At which thickness of a film with (100) faces does the mean nearest-neighbour distance of VO2 (Pnma) come to 1.810 Å, within 0.002 Å? This is determined by calculations with PBEsol in the unnamed plane-wave code. The available settings are limited to 4.6, 9.3, 13.9 and 18.5 Å, and no runs are possible in between.

Run 1 at 18.5 Å: 1.829 Å. With 9.3 Å, the next run gives 1.811 Å. This follows from the first run, which used the outermost setting and returned a value that was too high, so only one side of the range was left to search. This is within tolerance of the target, and the search ends.